Candidates for a given ionisation energy from films that contain phosphorus

We look for a crystal among 15 films that contain phosphorus whose ionisation energy is 5.4 eV, to within 0.2 eV. Each candidate is calculated in turn, using PBE0@PBE in GPAW 26.7.0. The crystal structures were relaxed beforehand with PBEsol. Earlier calculations give the band gap for every candidate. The following table lists them.

\begin{tabular}{lrrr}
\hline
candidate & crystal structure & film & band gap (eV) \\
\hline
Ga3AsP2(10-10) & – & 10 Å, As at the surface & 2.31 \\
Ga2SbP(10-10) & – & 8 Å, P at the surface & 1.90 \\
RbBa2PCl2(11-20) & P-6m2 & 6.7 Å & 1.70 \\
SrLi4P2(10-10) & R-3m & 6.1 Å & 1.35 \\
AlGa2AsP2(010) & Cm & 7.8 Å & 2.56 \\
GaInP2(110) & Pmn2\_1 & 10.7 Å & 2.40 \\
Ga3InP4(010) & Cm & 5.9 Å & 1.73 \\
YPO4(100) & – & 10 Å, O at the surface & 7.56 \\
Al3GaP4(010) & Cm & 7.7 Å & 3.25 \\
Cd2PI(11-20) & P3m1 & 8.7 Å & 2.79 \\
NaPF6(001) & Fm-3m & 3.9 Å & 10.15 \\
Mg3P2(11-20) & P-3m1 & 12.4 Å & 2.27 \\
AlIn4As3P2(100) & C2 & 18.7 Å & 2.11 \\
AlP(110) & zinc blende & 13.6 Å & 2.36 \\
Li4PCl(11-20) & R-3m & 8.4 Å & 2.84 \\
\hline
\end{tabular}

The choice of candidates follows a trend seen in earlier results for films that contain phosphorus. In these, a larger band gap usually comes with a higher ionisation energy.

Candidate one is AlIn4As3P2(100). Its calculated ionisation energy is 5.0 eV. Too low, so we move to a larger band gap. The candidate is AlGa2AsP2(010), at 2.56 eV. The calculation yields 6.2 eV. This is too high. A crystal with a smaller band gap is next: Mg3P2(11-20), with 2.27 eV. It gives 5.0 eV. This is too low. A crystal with a larger band gap is next: GaInP2(110), with 2.40 eV. It gives 5.4 eV. The tolerance is met by this crystal. The search took four runs in total.